## VPt (Pmma): finding the strain along [100] under uniaxial stress that gives a chosen volume per atom

This section determines the strain along [100] under uniaxial stress at which VPt (Pmma) attains a volume per atom of 13.573 Å³, with a tolerance of 0.020 Å³. All runs use LDA in SIESTA. Only the settings 0, +1.2, +2.4 and +3.6 % can be computed.

At +1.2 %, the calculation yields 13.604 Å³. The current value is too high. Since stretching a crystal usually gives it more volume, the setting should move accordingly. The next run uses 0 %. Its value is 13.524 Å³. No available setting meets the target of 13.573 Å³. The two neighbouring settings 0 % and +1.2 % give results on either side of it. Both miss the tolerance. The nearest result is that of +1.2 %, which gives 13.604 Å³. Linear interpolation places the target at about +0.7 %.